This search fixes the pressure for which NaF (rock salt) reaches a maximum zone-centre phonon frequency without LO shift of 288.0 cm⁻¹, give or take 3.0 cm⁻¹. Calculations: PBEsol, Quantum ESPRESSO. The only settings we can calculate are 0, 1.5, 3, 4.5 and 6 GPa.

The run at 0 GPa gives 242.8 cm⁻¹.
The value from the first run, at an end of the range, is too low. The search therefore continues on the remaining side with 1.5 GPa, and the result is 259.9 cm⁻¹.
We fit a straight line to the last two runs, which hits the target near 4.0 GPa. The run at 4.5 GPa, closest to that, gives 289.8 cm⁻¹.
The value is close enough to 288.0 cm⁻¹, so the search closes after three runs.

Below, every run from this note appears in the order of execution.

```json
[
  {"pressure (GPa)": 0, "max. phonon at Γ, no LO shift (cm⁻¹)": 242.8},
  {"pressure (GPa)": 1.5, "max. phonon at Γ, no LO shift (cm⁻¹)": 259.9},
  {"pressure (GPa)": 4.5, "max. phonon at Γ, no LO shift (cm⁻¹)": 289.8}
]
```